Search over thickness of a film with (100) faces for a chosen surface energy of MgSiN2 (Pna2_1)

This search looks for the thickness of a film with (100) faces that brings the surface energy of MgSiN2 (Pna2_1) to 1.937 J/m², to within 0.001 J/m², using PBE calculations in CP2K. The workflow accepts 5.3, 8, 10.6 and 13.3 Å as settings and no others.

The first run, at 8 Å, gives 1.908 J/m². The result lies below the target. To find the direction, a second run at 5.3 Å is needed, and it gives 1.769 J/m².

The last step increased the distance to the target. Switching sides to 13.3 Å gives 1.940 J/m². The target lies between the results at 8 Å and 13.3 Å, so the next run is at 10.6 Å, between them. It gives 1.937 J/m². With this result inside the tolerance, the workflow finishes after four runs.